Target: a minimum direct gap of 0.938 eV for HfWO5 (Pmn2_1), within 0.005 eV, to be reached by adjusting the pressure. Runs use RPBE in GPAW 26.7.0. The crystal structures had been relaxed with PBE before these calculations. We can run at 0, 2.5, 5 and 10 GPa, nothing in between.

At 2.5 GPa the result is 0.923 eV.

Too low. With one point the direction is unknown, so the next run is at 0 GPa, giving 0.950 eV.

No setting meets the target of 0.938 eV. The results of 0 GPa and 2.5 GPa, neighbouring settings, lie on either side of it, but neither is within the tolerance. Closest is 0 GPa, with 0.950 eV. A straight line between the two results reaches 0.938 eV at about 1.1 GPa.